# Selecting crystals that contain tantalum by their formation energy

The aim was to find which of 13 crystals that contain tantalum has a formation energy of −0.2976 eV/atom, within 0.0400 eV/atom. Candidates were calculated one after another using PBEsol in VASP.

Previous calculations give the mean nearest-neighbour distance of all candidates. They are summarised in the table that follows.

```
candidate,structure,mean nearest-neighbour distance (Å)
TaV2Ge6,C222,2.582
Ta2Te2Se9,Fdd2,2.508
TiTaNb2N4,P4/mmm,2.135
Ta3V3GaGe,R3,2.529
TaRuP2,Pmm2,2.440
Ta3NbIr8,P3m1,2.618
TaW2Mo2C5,P3m1,2.186
Hf4Ta2NbC7,C2/m,2.247
Sr2TaGaN4,P4mm,2.082
TiTaN,P31m,2.098
TaCuS3,Amm2,2.328
TaNb2WC4,Pmm2,2.227
Ta2NbP3,P-62c,2.420
```

For crystals that contain tantalum, earlier results indicate that the formation energy is mostly higher where the mean nearest-neighbour distance is larger. The choice of candidates follows this trend. For the first candidate, TaCuS3, the formation energy came out as −0.4953 eV/atom. With the result below the target, we turned to Ta2NbP3, whose mean nearest-neighbour distance of 2.420 Å is larger. It yielded −0.4208 eV/atom. A linear estimate from the last two results places the target near a mean nearest-neighbour distance of 2.572 Å. The closest remaining candidate is TaV2Ge6 (2.582 Å), which gave −0.2700 eV/atom. It is therefore the crystal that was looked for. The search required three runs.